The task is to find which of 12 crystals of three elements has an effective hole mass of 2.831 mₑ, within 0.100 mₑ. The effective hole mass is calculated for one candidate at a time with LDA in Quantum ESPRESSO 7.5. Earlier calculations have already provided the band gap of these candidates. They are listed here.

```
candidate	band gap (eV)
NaInS2 (R-3m)	1.7
SrMg2Sb2 (P-3m1)	0.8
MgCO3 (R-3c)	5.0
YGaN2 (R-3m)	1.4
Sc2GaN3 (P-3m1)	0.7
NbBiC2 (R3m)	0.4
Li2CN2 (I4/mmm)	3.4
YScN2 (P3m1)	1.2
AlB2As3 (I-4m2)	0.4
CaGeO3 (Pnma)	2.6
Ga2CdS4 (I-4)	2.1
Ba2RuH6 (Fm-3m)	1.7
```

In earlier results for crystals of three elements, the effective hole mass has mostly been larger where the band gap is larger, so the band gap serves as a guide for picking candidates.

For the first candidate, SrMg2Sb2, the calculation gives 0.227 mₑ.

The target lies above this result, so the search continues with Li2CN2, which has a larger band gap of 3.4 eV. It yields 1.041 mₑ.

Since the value is too low, we pick MgCO3, whose band gap is larger at 5.0 eV. The calculation gives 2.837 mₑ.

Its result is within the tolerance, so the search stops here with this crystal as the answer.